## Search for the share of Bi replaced by Sb that gives Bi2Se2S (R-3m) a target density

For Bi2Se2S (R-3m), the share of Bi replaced by Sb is varied until the density equals 7.2 g/cm³ within 0.1 g/cm³. All runs use r2SCAN+D3(BJ) in the unnamed plane-wave code. No settings other than 0, 25, 50, 75 and 100 % are available for runs.

The search begins at 50 %, which gives 6.4 g/cm³. The result falls short of the target. To learn the direction, a second run is made at 75 %. It gives 5.9 g/cm³. A straight line through the last two runs reaches the target at about 10 %. The nearest available setting, 0 %, gives 7.2 g/cm³. This is within the tolerance of the target, and the search ends.